## Finding the share of Pd replaced by Ir that gives Pd (fcc) the wanted volume per atom

At which share of Pd replaced by Ir does the volume per atom of Pd (fcc) reach 14.537 Å³, within 0.020 Å³? I ran PBEsol calculations in VASP to find out. Calculations were possible at 0, 25, 50, 75 and 100 %, and at no other settings.

Starting at 50 % gives 14.231 Å³. That's too low, and one run doesn't show which way to go, so the next is at 75 %. It gives 14.172 Å³. Wrong direction. Going to the other side, at 25 %, gives 14.345 Å³. Right direction, not far enough yet. Going on to 0 % gives 14.523 Å³. This one is inside the tolerance, and the search ends with four runs.